**Searching crystals of space group I-4 that contain selenium for a target longitudinal speed of sound**

Among 13 crystals of space group I-4 that contain selenium, we want one whose longitudinal speed of sound is 3.024 km/s, within 0.040 km/s. The longitudinal speed of sound is calculated for each candidate in turn, with PET-OMAD-S in UPET 0.3.1. Here is the volume per atom of each candidate, taken from earlier calculations:

```
candidate,volume per atom (Å³)
GaAuSiSe4,24.21
GaCuSiSe4,22.58
AlAgSiSe4,23.72
Al2CdSe4,25.30
ZnAlInSe4,24.84
ZnIn2Se4,26.45
AlInCu2Se4,22.66
ZrZnCu2Se4,22.48
ZrSnSe4,30.30
AlInHgSe4,27.08
GaAgSiSe4,24.60
HfZnCu2Se4,22.37
TiZnCdSe4,25.29
```

For crystals of space group I-4 that contain selenium, earlier results point to a trend: as the volume per atom goes up, the longitudinal speed of sound mostly goes down. So a larger volume per atom suggests a lower longitudinal speed of sound, and we pick accordingly.

1. We start with ZrZnCu2Se4. Its longitudinal speed of sound is 3.961 km/s.
2. That is too high, so we move to a crystal with a larger volume per atom: Al2CdSe4, at 25.30 Å³. It gives 3.711 km/s.
3. The result is above target, so a larger volume per atom is called for. ZnIn2Se4 has 26.45 Å³ and comes out at 3.221 km/s.
4. Linear estimate from the last two results: a volume per atom of about 26.91 Å³. Among the candidates left, AlInHgSe4 is closest (27.08 Å³) and gives 3.041 km/s.

Done. AlInHgSe4 gives 3.041 km/s, close enough to 3.024 km/s, and it took four runs.